This search looks for the strain along [010] under uniaxial stress at which the minimum direct gap of Si2GeO6 (C222) comes to 4.513 eV, within 0.004 eV, using PBE in VASP. The available runs cover 0, +1, +2 and +3 % and no other settings.

The search begins at 0 %, with a result of 4.533 eV.
Because the first run already sits at an extreme setting and its value is too high, the search can only move in one direction. The next run takes +1 % and yields 4.513 eV.
With the result inside the tolerance around the target of 4.513 eV, the search finishes after two runs.